Calculations with PBE in the unnamed code, one candidate at a time, are used to find which of 9 crystals that contain silicon has a shear modulus of 94 GPa, within 3 GPa. Before the search, we gather the volume per atom of each candidate from earlier calculations into a table.

| candidate | structure | volume per atom (Å³) |
|---|---|---|
| MnAlNiSi | F-43m | 11.4 |
| Cs3La3Si2Cl4 | Cc | 39.2 |
| NiSi | P2_13 | 11.5 |
| LuNbSi2O8 | I-4m2 | 11.1 |
| HfSiN2O | P2_1 | 15.9 |
| Ba3SrSi8 | R32 | 25.1 |
| Ti2CoNiSi2 | P2_1/m | 13.1 |
| Ta4Si3C | Pm-3m | 15.6 |
| ZrHfSi2O8 | I-4m2 | 11.1 |

Among crystals that contain silicon, a larger volume per atom mostly goes with a lower shear modulus, according to earlier results. This helps us choose the next candidate.

A calculation for Ba3SrSi8 comes first and yields 34 GPa.

We are below the target, so we move to LuNbSi2O8, with a smaller volume per atom of 11.1 Å³. Its result is 94 GPa.

We have found the crystal we were looking for, which ends the search.